Target: a maximum zone-centre phonon frequency without LO shift of 315.84 cm⁻¹, within 9.00 cm⁻¹. Candidates: 11 crystals of three elements. Method: rev-vdW-DF2 in CP2K, one candidate per run. For each candidate, the mean nearest-neighbour distance from earlier calculations is as follows:

<table>
<tr><th>candidate</th><th>structure</th><th>mean nearest-neighbour distance (Å)</th></tr>
<tr><td>GaCuS2</td><td>I-42d</td><td>2.310</td></tr>
<tr><td>Au2ICl</td><td>P4mm</td><td>2.846</td></tr>
<tr><td>ZnIn2Ag</td><td>Heusler</td><td>3.046</td></tr>
<tr><td>WSnS4</td><td>P2/m</td><td>2.453</td></tr>
<tr><td>BaLiBi</td><td>P-6m2</td><td>3.143</td></tr>
<tr><td>AlIn2As3</td><td>I-4m2</td><td>2.585</td></tr>
<tr><td>AlAuTe2</td><td>I-42d</td><td>2.689</td></tr>
<tr><td>Al2TeSe</td><td>R3m</td><td>2.574</td></tr>
<tr><td>SrFe2As2</td><td>I4/mmm</td><td>2.512</td></tr>
<tr><td>ZrSnS4</td><td>P2/m</td><td>2.580</td></tr>
<tr><td>TaNbP2</td><td>Imm2</td><td>2.537</td></tr>
</table>

For crystals of three elements, earlier results show mean nearest-neighbour distance and maximum zone-centre phonon frequency without LO shift mostly moving in opposite directions. A larger mean nearest-neighbour distance therefore points to a lower maximum zone-centre phonon frequency without LO shift. For Au2ICl, the first candidate, the maximum zone-centre phonon frequency without LO shift comes out as 181.16 cm⁻¹. This is too low, so the next candidate has a smaller mean nearest-neighbour distance: SrFe2As2, at 2.512 Å. It gives 315.14 cm⁻¹. This crystal is the one sought, and the search ends.